### A search of crystals of space group Fmm2 for a specified Debye temperature

Among 16 crystals of space group Fmm2, one is sought whose Debye temperature equals 144.3 K within 20.0 K. The candidates are calculated one after the other with MACE-MPA-0 in MACE 0.3.16. The values of mean nearest-neighbour distance from earlier calculations are collected in the following table.

| candidate | mean nearest-neighbour distance (Å) |
|---|---|
| Hf3Nb5N8 | 2.225 |
| Ag2Hg4Pd3 | 2.861 |
| ZrHf6TaN8 | 2.247 |
| Cu2HgSnSe2S2 | 2.413 |
| Ta2W2C3N | 2.194 |
| Mo3Si4Ge2 | 2.604 |
| Ta2V2CN3 | 2.133 |
| Mg2ZnHgTe2S2 | 2.536 |
| FeCoNi2B2 | 2.133 |
| Ta2V2C3N | 2.162 |
| CoNi2PtB2 | 2.169 |
| Ga2Ag2TeSe3 | 2.551 |
| Al8CoNiCu4Pt2 | 2.538 |
| Na4Mg2Se3S | 2.712 |
| Fe3Ni4Ir2 | 2.536 |
| Ti2AlNiCu12 | 2.550 |

Among crystals of space group Fmm2, the Debye temperature has in earlier results mostly fallen as the mean nearest-neighbour distance rises, and the search is guided accordingly.

1. The first candidate is Cu2HgSnSe2S2, whose Debye temperature comes out as 204.0 K.
2. The value is too high. Taking Mg2ZnHgTe2S2 next, whose mean nearest-neighbour distance is 2.536 Å and thus larger, gives 203.1 K.
3. Since the value is too high, a candidate with a larger mean nearest-neighbour distance is chosen, namely Mo3Si4Ge2 (2.604 Å). The calculation gives 641.3 K.
4. For Mo3Si4Ge2, the result moved in the wrong direction, which shows that the mean nearest-neighbour distance is not the sole guide. The search is continued. Since the value is too high, a candidate with a larger mean nearest-neighbour distance is chosen, namely Ag2Hg4Pd3 (2.861 Å). The calculation gives 156.2 K.

This crystal is therefore the one sought, and the search ends.